Screening crystals that contain titanium for a given value of mean nearest-neighbour distance

This section searches 13 crystals that contain titanium for one whose mean nearest-neighbour distance is 2.5852 Å, within 0.0200 Å. Each candidate is calculated in turn with r2SCAN in the unnamed plane-wave code. The candidates are listed below together with their known mean atomic masses.

| candidate | structure | mean atomic mass (u) |
|---|---|---|
| Ti3TaMn4 | Fmmm | 68.0 |
| Ba2ZrTiO6 | Amm2 | 51.0 |
| Ti2AlW | P4_2/mmc | 76.6 |
| ZrTiVN3 | P3m1 | 38.7 |
| HfTiSbP | P-3m1 | 94.8 |
| ZrTiNi2 | Heusler | 64.1 |
| Zr3TiNb2N6 | C2/m | 49.3 |
| Ti6CN5 | Cmmm | 30.8 |
| Zr2HfTiN4 | Cm | 58.1 |
| BaSrTi2O6 | R3m | 41.7 |
| TiNi4SiO8 | F-43m | 31.3 |
| HfTi2NbPb4O12 | Amm2 | 69.4 |
| ZrTiSi | R3m | 55.7 |

In earlier results for crystals that contain titanium, a larger mean nearest-neighbour distance is mostly found together with a higher mean atomic mass. This helps in picking the next candidate.

The search starts with Ti2AlW, which gives a mean nearest-neighbour distance of 2.5571 Å. With the value too low, a candidate with a higher mean atomic mass follows. HfTiSbP, whose mean atomic mass is 94.8 u, gives 2.5942 Å. The search ends here, as this crystal is the one that was looked for.